This section describes a search for the biaxial strain in its plane that brings the effective hole mass of AlGaIn4Te3Se3 (single layer) to 2.480 mₑ, within 0.060 mₑ. All runs use PBE in CP2K 2026.2. Runs can be carried out at -1.5, -0.75, 0, +0.75 and +1.5 % only.

Starting at +1.5 %, the value obtained is 2.205 mₑ.

With the first run placed at the limit of the range and its value below the target, the choice of direction is fixed. The workflow proceeds to +0.75 %, for which the result is 2.482 mₑ. This result is within the tolerance, and the search ends after two runs.